The task is to find the pressure at which RhRu (C2) has a lattice parameter c of 5.0341 Å, give or take 0.0030 Å. We use PBEsol in SIESTA and try one setting after another. Only 0, 4, 8, 12 and 16 GPa are available as settings for the runs, and any answer must be chosen from among them.

A first run at 0 GPa gives us 5.0529 Å. With a value that is too high, we can use what physics tells us to pick the next setting. In this case pressure usually shortens the lattice parameters, which points toward 4 GPa, and that setting gives 5.0342 Å. The result lies within the tolerance, which means the search is finished. Reaching 5.0341 Å took two runs.